We want a formation energy of -1.7147 eV/atom for CaY2Te4 (P2/m), within 0.0200 eV/atom. The setting to change is the share of Te replaced by Se. All runs are PET-OMat-S calculations in UPET 0.3.1. We can only run the calculation at 0, 25, 50, 75 and 100 %. No other settings are available.

The first setting is 0 %. It gives -1.4966 eV/atom. The first run used the setting at one end of the range, and its result was too high. Only settings on one side remain. The next run uses 25 % and gives -1.5984 eV/atom. A linear estimate puts the target at about 54 %. We choose the nearest setting, 50 %. The run gives -1.7091 eV/atom. The result lies within the tolerance of the target value. We stop.